Finding the biaxial strain in the (0001) plane that gives Zn2SeS (P6_3mc) its desired minimum direct gap

At which biaxial strain in the (0001) plane does the minimum direct gap of Zn2SeS (P6_3mc) reach 2.35 eV, within 0.01 eV? Calculations with HSE06@PBE in GPAW 26.7.0 are used to answer this question. The geometries were not optimised in these calculations but taken from an earlier relaxation with PBE. Calculations are available only at the following settings: 0, +1, +2 and +3 %.

A first calculation at 0 % yields 2.38 eV. Since the first run already used an extreme setting and its result came out too high, there was no choice about the direction of the next step. That step was +2 %, with a result of 2.32 eV. Drawing a straight line through the last two points places the target near +1.0 %. The run is made at +1 %, the nearest possible setting, and returns 2.35 eV. The result falls within the tolerance, which concludes the search.